We screened 13 crystals that contain aluminium for a maximum zone-centre phonon frequency without LO shift of 282 cm⁻¹, within 20 cm⁻¹, by calculating one candidate at a time with LDA in VASP 6.6.1.

Prior calculations supplied the mean nearest-neighbour distance for the candidates, which is tabulated as follows.

```
candidate   structure  mean nearest-neighbour distance (Å)
GaAlAs2           R3m                               2.4352
GaAlAs2        Pmc2_1                               2.4318
TaAlOs2       Heusler                               2.6625
La2ScAlO6         R-3                               2.0081
Al3Cu      Cu3Au type                               2.7311
KZn2Al2        I4/mmm                               2.7287
Al3AsP2         I-4m2                               2.3765
YAlIn2N4         P2/m                               2.1912
TaAl2W         P4/mmm                               2.7382
Al2InP3         I-4m2                               2.3876
AlGa2As3         P3m1                               2.4324
NaZn2Al2       I4/mmm                               2.6693
AlGa2N3          P3m1                               1.9067
```

The selection relied on a trend observed earlier for crystals that contain aluminium: where the mean nearest-neighbour distance was larger, the maximum zone-centre phonon frequency without LO shift was mostly lower.

First, 764 cm⁻¹ was obtained for AlGa2N3.

The result exceeded the target, so a candidate with a larger mean nearest-neighbour distance was calculated next. For KZn2Al2, with 2.7287 Å, the result was 285 cm⁻¹.

This crystal was therefore identified as the one sought, and the search ended after two runs.